For Ga8Se5S3 (P3m1), the biaxial strain in the (0001) plane is varied until the band gap comes to 1.88 eV within 0.03 eV. Method: r2SCAN+D3(BJ)-ATM, program: the unnamed code. The crystal structures had been relaxed beforehand with PBE+D3(BJ). No settings other than -4.5, -3, -1.5 and 0 % can be run.

The first run is made at −1.5 %. Result: 1.59 eV.

Result too low. A second setting, −4.5 %, is tested to fix the direction. It gives 1.86 eV. The result lies within the tolerance of the target, so the search was ended after two runs.